## Finding the pressure at which Si2GeN4 (P2_1/m) reaches a target lattice parameter c

Target: a lattice parameter c of 7.6908 Å ± 0.0100 Å for Si2GeN4 (P2_1/m). Runs with PET-OMAD-S in UPET 0.3.1 vary the pressure until the target is met. Runs are possible only at 0, 5, 10 and 15 GPa.

The first run, at 15 GPa, gives 7.6251 Å.

The value so far is too low. Since pressure usually shortens the lattice parameters, the next run uses 10 GPa. It gives 7.6719 Å.

The step moves toward the target but stops short, so we go further, to 0 GPa, and obtain 7.7774 Å.

The runs at 0 GPa and 10 GPa enclose the target. Between them lies 5 GPa, which gives 7.7225 Å.

The search ends without a match. The target of 7.6908 Å lies between the results for 5 GPa and 10 GPa, two neighbouring settings, yet both miss by more than the tolerance. 10 GPa comes closest and gives 7.6719 Å. Linear interpolation puts the target at about 8.1 GPa.